# Tuning the density of AlNi3 (Cu3Au type) through the share of Ni replaced by Pt

For AlNi3 (Cu3Au type), the goal is a density of 13.337 g/cm³, with a tolerance of 0.500 g/cm³. The setting to vary is the share of Ni replaced by Pt, and each run is a PBEsol calculation in the unnamed plane-wave code. The available runs cover 0, 16.7, 50, 83.3 and 100 % and nothing in between.

The first run, at 83.3 %, gives 16.108 g/cm³.
The result lies above the target, and one run cannot tell whether to raise or lower the setting. A second run at 50 % probes this and gives 13.177 g/cm³.
The value meets the target of 13.337 g/cm³ within the tolerance. The search is complete after two runs.
By interpolation between the runs, the setting for exactly 13.337 g/cm³ is roughly 51.8 %.